Using LDA in VASP 6.6.1, we looked for the pressure at which the mean nearest-neighbour distance of Al2PN (P3m1) equals 1.976 Å to within 0.003 Å. The settings open to us are 0, 5, 10 and 15 GPa, and no runs are possible in between.

At 0 GPa, the first calculation yields 2.013 Å. Our current value is too high. Physics points the way here: pressure usually brings the atoms closer together. Following that, we moved to 5 GPa and obtained 1.992 Å. From a straight line through the previous two points, the target should lie at roughly 8.8 GPa. Running at the nearest setting, 10 GPa, gives 1.974 Å. This meets the tolerance, and the search is finished.